## How thickness of a film with (110) faces controls the minimum direct gap of Sr2SeS (P4/mmm)

At what thickness of a film with (110) faces does the minimum direct gap of Sr2SeS (P4/mmm) reach 2.503 eV, within 0.010 eV? Calculations with LDA in SIESTA answer this. The geometry was not relaxed here. That step used r2SCAN beforehand. The choice of settings is fixed. Calculations can be done at 6.2, 9.3, 12.4 and 15.5 Å, and at no other values.

Run one is at 12.4 Å. It yields 2.469 eV. Below target. To learn which way to move, a second run is made at 6.2 Å. It gives 2.686 eV. The target lies between the results at 6.2 Å and 12.4 Å. So 9.3 Å, between the two, comes next. It gives 2.509 eV. The result matches 2.503 eV within the tolerance. We stop here.